Which of 16 crystals that contain gallium has a maximum zone-centre phonon frequency without LO shift of 672.66 cm⁻¹, within 20.00 cm⁻¹? I calculate the maximum zone-centre phonon frequency without LO shift candidate by candidate with PBE in the unnamed code. For each candidate the volume per atom is available from earlier calculations and is listed here.

```
candidate    structure  volume per atom (Å³)
GaSn         NiAs type                 25.03
AlGaIn2AsP3       Pmm2                 24.18
Ga3InO6             Cm                 11.88
Ga3AlN4             Cm                 11.48
Sc4GaN5           C2/m                 11.18
Al2Ga3As4P         R3m                 23.05
AlGaInN3            Cm                 12.73
GaIn5Pt3         I-4m2                 21.96
AlGaSbAs          P3m1                 26.75
Al2GaN3           P3m1                 11.03
Ga3In2Sb5           C2                 32.46
Al5GaN6           P31m                 10.83
Ga2InCuO4        P-6m2                 12.29
Al2Ga2Sb3As        R3m                 28.54
Ga3InSb4           R3m                 31.63
AlGaO3              Cm                 10.30
```

Guide for the search: among crystals that contain gallium, earlier results show that a larger volume per atom mostly comes with a lower maximum zone-centre phonon frequency without LO shift.

The first candidate is GaIn5Pt3, which gives 160.47 cm⁻¹. With the result below the target, I go to a smaller volume per atom and calculate Al5GaN6 (10.83 Å³). It gives 706.20 cm⁻¹. Linear estimate from the last two results: the target at a volume per atom near 11.51 Å³. The closest remaining candidate is Ga3AlN4, with 11.48 Å³, and it yields 676.40 cm⁻¹. This crystal is the one I was looking for, so the search ends here.